At what pressure does YAl5N6 (P-3m1) reach a volume per atom of 8.842 Å³, within 0.020 Å³? I worked it out with PBEsol calculations in VASP. The only settings I can do runs at are 0, 4, 8 and 12 GPa.

At 8 GPa the first calculation gives 8.962 Å³. So far the value is too high. We know that pressure lowers the volume per atom, so the next setting I tried was 12 GPa. It gave 8.831 Å³. That falls inside the tolerance, and the search took two runs in total. For exactly 8.842 Å³, interpolation between the runs gives about 11.66 GPa.